### Selecting a crystal with a target surface energy from films with (10-10) faces

We searched 13 films with (10-10) faces for a crystal whose surface energy equals 0.696 J/m² to within 0.050 J/m², calculating one candidate at a time with MACE-MPA-0+D3(BJ) in MACE.

Values of the mean nearest-neighbour distance from earlier calculations are given for all candidates in the table that follows.

```
candidate          crystal structure    film  mean nearest-neighbour distance (Å)
MgS(10-10)                    P6_3mc  10.5 Å                               2.3718
RhAgO2(10-10)               P6_3/mmc   5.3 Å                               2.0227
InP(10-10)                  wurtzite  10.9 Å                               2.5256
MgZn5O6(10-10)                  P31m  14.6 Å                               1.9598
InCuO2(10-10)                   R-3m   5.7 Å                               1.8909
GaSiO3(10-10)                  P-31m   8.1 Å                               1.7486
ScAl2Ga3N6(10-10)               P31m   4.8 Å                               1.8616
ZnO(10-10)                  wurtzite   5.7 Å                               1.9044
CuRhO2(10-10)                   R-3m   4.5 Å                               1.8412
CdO(10-10)                  wurtzite   6.3 Å                               2.1439
MgZnCdTe3(10-10)              P6_3mc   3.9 Å                               2.6861
BaNaP(10-10)                   P-62m  20.4 Å                               3.0318
GaN(10-10)                  wurtzite   8.3 Å                               1.8803
```

Candidates were selected using the trend found earlier for films with (10-10) faces: a larger mean nearest-neighbour distance mostly came with a lower surface energy.

The first candidate was ZnO(10-10), for which the surface energy came out as 1.121 J/m².

The result was too high, so a crystal with a larger mean nearest-neighbour distance was chosen next: CdO(10-10), with a mean nearest-neighbour distance of 2.1439 Å. It gave 0.888 J/m².

A straight line through the last two results placed the target at a mean nearest-neighbour distance of about 2.3413 Å. Of the remaining candidates, MgS(10-10) came closest (2.3718 Å) and gave 1.078 J/m².

Contrary to the expected trend, MgS(10-10) gave a value further from the target, which showed that the mean nearest-neighbour distance was not the sole factor. The search was continued. Since the value exceeded the target, the next candidate had a larger mean nearest-neighbour distance. This was MgZnCdTe3(10-10) (2.6861 Å), which gave 0.333 J/m².

A linear estimate from the two most recent results put the target near a mean nearest-neighbour distance of 2.5330 Å. The closest remaining candidate was InP(10-10), with 2.5256 Å, which yielded 0.720 J/m².

This value agreed with the target of 0.696 J/m² within the tolerance, and the crystal was taken as the one sought.